The aim is to set the strain along [0001] under uniaxial stress so that Ni2Pd (P-3m1) reaches a density of 9.97 g/cm³, to within 0.01 g/cm³. Calculations with MEAM in LAMMPS 22 Jul 2025 are used for this. Only a fixed set of settings is allowed: -1, 0, +1 and +2 %.

The first run is at 0 %. It gives 9.93 g/cm³.

The current value is too low. It is known that stretching a crystal usually lowers its density. This points towards -1 %, which gives 9.97 g/cm³. The result falls within the tolerance. No further runs are needed.